The target is a band gap of 11.16 eV for NaLiB2O4 (I-4), with a tolerance of 0.02 eV. The setting varied is the pressure. Each run uses GLLB-SC in GPAW. The atomic positions and cell shapes were taken from a prior PBE relaxation. Only the settings 0, 1.5, 3, 4.5 and 6 GPa were available for the runs.

At 0 GPa, the calculation yields 10.90 eV. Since the first setting lies at one end of the range, a result that is too low leaves only one side open. The search moves to 1.5 GPa. This run gives 10.98 eV. The last two runs suggest, on a straight line, a setting of about 4.9 GPa. The closest available choice is 4.5 GPa, which gives 11.16 eV. This value meets the target of 11.16 eV within the tolerance. The search is complete.